We want the biaxial strain in the (100) plane at which the density of CuAg5Sn2 (Pmm2) comes to 10.22 g/cm³, give or take 0.01 g/cm³, and we are finding it with PBEsol in VASP. Runs are only possible at -3, -2, -1 and 0 %.

We started at 0 % and got 9.97 g/cm³. So far the result is too low. Since stretching a crystal usually lowers its density, we moved to -2 % next, and that gave 10.16 g/cm³. From the last two points, a straight line hits the target at roughly -2.6 %. The closest setting on offer is -3 %, with a result of 10.23 g/cm³. With that inside the tolerance, we can stop. The search used three runs altogether.